The task is to find, among 9 crystals of space group Cm, a crystal with a volume per atom of 28.018 Å³, within 0.600 Å³. Each candidate is calculated in turn with PBE in CP2K.

Below, each candidate is listed with its mean atomic mass, which we already know.

```
candidate     mean atomic mass (u)
Si4GeSn2PbC4                 56.47
Si5Ge3SnC3                   42.75
Si3C2                        21.66
LiSbSe2                      71.66
NbBiSe4                     102.96
TaW2SiGe5                   104.43
GeSnTe2                     111.63
Ru3Te5Se                    113.35
ZrHfW2N4O4                   63.12
```

Earlier results for crystals of space group Cm show that those with a higher mean atomic mass mostly have a larger volume per atom. We use this to guide the choice.

The search begins with GeSnTe2, which gives 31.372 Å³. With the result above the target, the next choice is NbBiSe4, which has a lower mean atomic mass of 102.96 u. Its result is 28.316 Å³. This crystal is the one we were looking for, and the search stops here.